### Finding the strain along [0001] under uniaxial stress that gives TiSiC2 (R3m) a chosen uniaxial stress

The goal is to find the strain along [0001] under uniaxial stress that gives TiSiC2 (R3m) a uniaxial stress of −5.01 GPa, within 0.50 GPa. Calculations with PBE in VASP are used for this. The set of possible settings is -1.6, -0.8, +0.8 and +1.6 %, and no others can be run.

At +1.6 %, the first run gives 5.05 GPa. So far the result is too high. Since more stretching needs more tensile stress, the next setting should be −0.8 %. The run with −0.8 % gives −2.56 GPa.

The last two runs define a straight line. This line reaches the target at roughly −1.57 %. The run at the nearest setting, −1.6 %, gives −5.13 GPa. The target of −5.01 GPa is met within the tolerance. The search took three runs.